The search concerns ZrS3 (P2_1/m) and asks which biaxial strain in the (001) plane brings its band gap to 1.138 eV, within 0.020 eV. The answer is obtained from r2SCAN+D3(BJ) calculations in VASP 6.6.1. Calculations are available only at -2, -1, 0, +1 and +2 %.

A first calculation at 0 % yields 1.448 eV. Since the result exceeds the target and the direction of the dependence is not yet known, a further run follows at -2 %. The result there is 1.149 eV. The result meets the target of 1.138 eV within the tolerance, so the search stops after two runs.